### A target volume per atom among crystals of three elements

There are 12 crystals of three elements to choose from, and the target is a volume per atom of 6.981 Å³, within 0.400 Å³. Each candidate gets its own PW91 calculation in Quantum ESPRESSO. Each candidate comes with a known mean atomic mass, shown in the following table.

| candidate | structure | mean atomic mass (u) |
|---|---|---|
| CsBiO3 | cubic perovskite | 78.0 |
| CaTiO3 | cubic perovskite | 27.2 |
| NbMoN2 | P-3m1 | 54.2 |
| Al3BN4 | P-43m | 18.5 |
| TiVSi2 | Pmmm | 38.7 |
| Li2TlAu | F-43m | 103.8 |
| YGaN2 | P4/mmm | 46.7 |
| Pb2SeS | R-3m | 131.4 |
| AlB3N4 | P-43m | 14.4 |
| ZrNb2N3 | P-3m1 | 53.2 |
| HfNb2N3 | P-3m1 | 67.7 |
| SnSiO4 | Cmmm | 35.1 |

Among crystals of three elements, a higher mean atomic mass has mostly gone together with a larger volume per atom in earlier results, and that pattern guides the search.

To begin, ZrNb2N3 is calculated. Its volume per atom is 11.211 Å³.

Since the value is above the target, SnSiO4 follows, its mean atomic mass of 35.1 u being lower. It returns 10.204 Å³.

Too high, then. Next is Al3BN4, whose mean atomic mass of 18.5 u is lower, and it yields 9.395 Å³.

Above the target, then. Next in line is AlB3N4, chosen for its lower mean atomic mass of 14.4 u, and it gives 7.078 Å³.

That matches the target of 6.981 Å³, so this crystal is the one sought.